The task is to find the biaxial strain in the (100) plane at which Ta3VO10 (Pm) has a band gap of 2.623 eV, within 0.010 eV. The calculations are carried out with r2SCANh in the unnamed plane-wave code. The geometries come from an earlier relaxation with PBEsol. The runs are restricted to -1.5, -0.75, 0, +0.75 and +1.5 %, and no other settings can be used.

The first calculation is made at -1.5 % and gives 2.762 eV. At the extreme setting the value is too high. With no setting further out to try, the search has to continue on the opposite side, and -0.75 % is the next candidate. Its result is 2.712 eV. From a straight line through the two most recent points, the target lies near +0.59 %. At +0.75 %, the nearest available setting, the result is 2.551 eV. A linear estimate from the last two runs puts the target at about +0.08 %. The nearest setting we can use is 0 %, giving 2.629 eV. As this falls within the tolerance, we stop the search, having made four runs in total.